## Search over biaxial strain in the (100) plane for a specified strain normal to the plane of TaW (Cmme)

This entry records a search for the biaxial strain in the (100) plane at which TaW (Cmme) has a strain normal to the plane of -0.5 %, to within 0.1 %. All runs use r2SCAN in VASP. Only the settings -1, -0.5, +0.5 and +1 % were available for the calculations.

The initial run at -0.5 % returned 0.5 %.

Given that a crystal that is stretched in a plane usually gets thinner across it, a value that is too high indicates on which side the next setting should lie. Accordingly, +0.5 % was chosen and gave -0.5 %.

This result falls within the accepted tolerance around the target of -0.5 %. No further setting was tested.